## Which of the films with (10-10) faces has the wanted electron affinity

The target is an electron affinity of 1.55 eV, within 0.10 eV. There are 13 films with (10-10) faces to choose from. Each is calculated in turn with HSE06@PBE in GPAW 26.7.0. These calculations start from structures relaxed with a different method, r2SCAN.

Earlier calculations report the band gap for all candidates. The values are collected in the following table.

| candidate | crystal structure | film | band gap (eV) |
|---|---|---|---|
| CdSe(10-10) | wurtzite | 7.5 Å | 2.1 |
| Ga2InP3(10-10) | P6_3mc | 10.2 Å | 1.8 |
| CdPbSeS(10-10) | P6_3mc | 3.6 Å | 2.1 |
| ZnSe(10-10) | P6_3mc | 6.9 Å | 2.6 |
| CsCdBr3(10-10) | P6_3/mmc | 19.8 Å | 4.1 |
| SiSn(10-10) | wurtzite | 3.7 Å, H-capped | 2.1 |
| AlGa5N6(10-10) | P31m | 4.8 Å | 2.6 |
| MgS(10-10) | P6_3mc | 6.9 Å | 3.8 |
| ZnPbSeS(10-10) | P6_3mc | 6.8 Å | 2.7 |
| ZnO(10-10) | wurtzite | 11.4 Å | 2.6 |
| MgO(10-10) | wurtzite | 14.3 Å | 4.5 |
| LaYO3(10-10) | R32 | 3.5 Å | 4.6 |
| SiC(10-10) | P6_3mc | 5.4 Å, H-capped | 4.2 |

Earlier results for films with (10-10) faces show a trend. Those with a larger band gap mostly have a smaller electron affinity. We use this to guide the choice. The search begins with SiSn(10-10). Its electron affinity is 3.14 eV. The value exceeds the target. MgS(10-10), whose band gap is larger at 3.8 eV, is calculated next. It gives 3.53 eV. Against the rule of thumb, MgS(10-10) gives a value further from the target. The band gap does not tell the whole story. We continue. Since the value is too high, we move to a larger band gap. The candidate is LaYO3(10-10) (4.6 eV), which gives 1.47 eV. The result is close enough to the target of 1.55 eV. This crystal is the answer, found after three runs.